Here I determine, with HSE06@PBE calculations in GPAW, the strain along [0001] under uniaxial stress at which InAlN2 (P3m1) has a band gap of 2.00 eV within 0.01 eV. The calculations start from structures previously relaxed with PBE. I could only run the calculations at -1, 0, +1 and +2 %.

The run at 0 % comes first and gives 1.92 eV.

The value is too low. With only one run the direction is unknown, so I try +1 % next, which gives 1.82 eV.

From a straight line through the last two points, the target should lie at about −0.8 %. The closest setting I can use is −1 %, and it gives 2.00 eV.

With this, the search is done. The result is within the tolerance, and it took three runs.